Search over thickness of a film with (0001) faces for Al2O3 (R-3c). Goal: electron affinity = 1.94 eV within 0.02 eV. Runs: PBEsol, VASP. Runs are available only at 4.3, 6.5, 8.7 and 10.8 Å.

First run at 8.7 Å gives 1.78 eV.

Low by more than the tolerance. Second point at 6.5 Å: 1.95 eV. The result is close enough to 1.94 eV. Search ends.